The question is at which biaxial strain in the (001) plane the Fermi velocity of TaVH (Cm) reaches 4.51 ×10⁵ m/s, within 0.01 ×10⁵ m/s. Calculations with PBEsol in SIESTA answer it. Only the settings 0, +0.5, +1 and +1.5 % are available for runs.

At 0 %, the first run gives 4.47 ×10⁵ m/s. The first run used a setting at one end of the range. Its result was too low. Only settings on one side now remain. The next run uses +1 %. It gives 4.57 ×10⁵ m/s. A straight line through the last two runs reaches the target at about +0.40 %. The nearest available setting is +0.5 %. It gives 4.51 ×10⁵ m/s. The condition is fulfilled. No further runs are needed.

The table that follows records each run of the procedure above in its order of execution.

| strain (%) | mean Fermi velocity (×10⁵ m/s) |
|---|---|
| 0 | 4.47 |
| 1 | 4.57 |
| 0.5 | 4.51 |